## Tuning the in-plane stress of CrWMo6N8 (Pm) through the biaxial strain in the (001) plane

The task was to set the biaxial strain in the (001) plane so that CrWMo6N8 (Pm) had an in-plane stress of 12.606 GPa, within 1.000 GPa. Calculations with PET-OMat-S in UPET 0.3.1 answered it. The available settings were -2, -1, +1 and +2 %. No others could be used.

First we tried −2 %. That gave −14.863 GPa. So far the result was too low. It is known that more stretching needs more tensile stress. That pointed to +1 % as the next setting. The run gave 6.307 GPa. We drew a straight line through the last two results. It hit the target near +1.9 %. We ran the closest setting, +2 %, and got 12.007 GPa. The result was close enough to the target of 12.606 GPa. The search ended after three runs.